### Matching the work function to a target across films that contain nickel

Task: among 13 films that contain nickel, find one with a work function of 4.638 eV ± 0.050 eV. Each candidate is calculated separately with r2SCAN in the unnamed plane-wave code.

For every candidate, the mean nearest-neighbour distance is already available from previous calculations and is listed below.

```
candidate      crystal structure                     film  mean nearest-neighbour distance (Å)
VNi2(100)                   Immm                    7.5 Å                                 2.38
Ni3Si(311)            Cu3Au type                    6.3 Å                                 2.26
NiRuSiSn(100)             Pmn2_1                    5.5 Å                                 2.34
ThNi(100)                   Pnma                   13.9 Å                                 2.74
GaNiPdAs(100)             Pmn2_1                    5.2 Å                                 2.36
Nb2Ni(100)                I4/mcm                    9.2 Å                                 2.53
TlNi2S2(101)              I4/mmm                    3.6 Å                                 2.32
NiSi2(110)              fluorite                    9.6 Å                                 2.30
Ni3Se4(001)                 C2/m                   15.8 Å                                 2.35
Ni3PdSi4(001)                  –  11 Å, Pd at the surface                                 2.28
NbNi4P2(001)            P4_2/mnm                    7.0 Å                                 2.25
NiPtGe(100)                 Pmmn                    5.6 Å                                 2.34
Al3NiRu(100)                I4mm                    9.2 Å                                 2.46
```

Among films that contain nickel, a larger mean nearest-neighbour distance has mostly gone with a smaller work function in earlier results, and the search uses this.

We start with Nb2Ni(100) and obtain 3.593 eV. Since that is too low, TlNi2S2(101), with a smaller mean nearest-neighbour distance of 2.32 Å, is next. Result: 4.634 eV. This crystal matches the target value 4.638 eV, so the search stops after two runs.